At which biaxial strain in the (001) plane does the in-plane stress of Li3Co2NiO6 (C2/m) come to 2.0 GPa, within 0.4 GPa? I used PBEsol calculations in VASP 6.6.1 to find out. My runs can be set up at -1.6, -0.8, +0.8 and +1.6 % and nowhere else.

The first run, at -0.8 %, gives -2.3 GPa.

The current value is too low. From physics, more stretching needs more tensile stress. The next setting is therefore +0.8 %, and there the value is 2.2 GPa.

I accepted this value, since it lies within the tolerance, and made no further runs.

Between the runs, an interpolation puts exactly 2.0 GPa at about +0.729 %.